# Screening crystals of space group Cmc2_1 for a target band gap

Among 8 crystals of space group Cmc2_1, the one with a band gap of 2.098 eV, within 0.100 eV, was sought by calculating one candidate after another with PBEsol in Quantum ESPRESSO 7.5. Each structure entered these calculations after a prior relaxation with PBE. The mean atomic mass, already known for each candidate, is listed in the following table.

\begin{tabular}{lr}
\hline
candidate & mean atomic mass (u) \\
\hline
CdPb2As2 & 135.33 \\
SiSb2O5 & 43.95 \\
MoAsP & 67.28 \\
SrMgH4 & 19.33 \\
Al2InAs3 & 65.59 \\
Al2InP3 & 43.62 \\
Al2InN3 & 35.13 \\
PdPt2Se3 & 122.25 \\
\hline
\end{tabular}

For crystals of space group Cmc2_1, previous results indicate that the band gap is mostly smaller when the mean atomic mass is higher, and the search made use of this. The search begins with SrMgH4, which gives a band gap of 2.508 eV. Being too high, the result leads to Al2InN3, a candidate with a higher mean atomic mass of 35.13 u. Its calculation gives 2.075 eV. This is the crystal the search was looking for, so no further candidates were examined.